**Matching a chosen band gap within a set of crystals that contain zirconium**

The question here is which of 14 crystals that contain zirconium has a band gap of 4.439 eV, within 0.200 eV. We calculate the band gap one candidate at a time, with MS2 in GPAW 26.7.0. The geometries going into these calculations come from a prior relaxation with PBE. To guide the choice, here is the known mean atomic mass of each candidate.

| candidate | structure | mean atomic mass (u) |
|---|---|---|
| ZrHfSi2O8 | I-4m2 | 38 |
| Ca2ZrTiO6 | P4/mmm | 32 |
| Ba2ZrSnO6 | P4/mmm | 58 |
| ZrSi5Ge6 | P3m1 | 56 |
| SrZrO3 | cubic perovskite | 45 |
| ZrS2 | P4_2/nmc | 52 |
| ZrSe2 | P4_2/nmc | 83 |
| ZrTaGe2 | Pmmm | 104 |
| ZrGeO4 | Cmmm | 38 |
| ZrMnO3 | R3c | 39 |
| ZrAl2Sn | Pmm2 | 66 |
| ZrSnSe4 | Imma | 88 |
| ZrHfGe2O8 | I-4m2 | 45 |
| ZrO2 | P4_2/nmc | 41 |

Earlier results for crystals that contain zirconium show that those with a higher mean atomic mass mostly have a smaller band gap. This guides which candidate to try next.

We start with ZrSi5Ge6, which gives 0.300 eV. Below target. Going to a lower mean atomic mass, we calculate ZrHfSi2O8 (38 u) and get 5.065 eV. Too high, so we pick a candidate with a higher mean atomic mass. SrZrO3 has 45 u and gives 3.651 eV. The last two results, joined by a straight line, point to a mean atomic mass near 41 u. Running ZrO2, whose mean atomic mass of 41 u is the nearest among those left, gives 4.431 eV. This is the crystal we were looking for, and the search ends here.